I used PBEsol in VASP 6.6.1 to find which of 12 films with (11-20) faces that contain phosphorus reaches an electron affinity of 4.884 eV. The tolerance was 0.030 eV, and each run covered one candidate. Each candidate's band gap is known from earlier calculations, as follows:

```
candidate             crystal structure                     film  band gap (eV)
Al2AsP(11-20)                       R3m                   11.8 Å          0.992
Al5As4P(11-20)                      R3m                    4.0 Å          1.915
Ga3In2As4P(11-20)                   R3m                    4.1 Å          1.564
In5As4P(11-20)                      R3m                    8.6 Å          0.918
In4AsP2N(11-20)                     R3m                    4.0 Å          1.609
AlGaPN(11-20)                      P3m1                    5.3 Å          1.007
In4CdP4Se(11-20)                    R3m                    4.2 Å          1.734
Zn7Al7As2P5S7(11-20)                  –  13 Å, As at the surface          1.671
Ga4InAs2P3(11-20)                   R3m                    6.0 Å          0.305
AlGa4P2N3(11-20)                    R3m                    5.1 Å          0.868
Hg2PBr(11-20)                       R3m                    4.3 Å          1.920
GaBP2(11-20)                       P3m1                    3.5 Å          1.208
```

Earlier results for films with (11-20) faces that contain phosphorus show that those with a larger band gap mostly have a smaller electron affinity. I used that to choose among the candidates.

The search began with Al2AsP(11-20). That gives 4.511 eV. This falls short. Ga4InAs2P3(11-20) has a smaller band gap, 0.305 eV, so I tried it next. It gives 4.903 eV. That settles it, after two runs in total.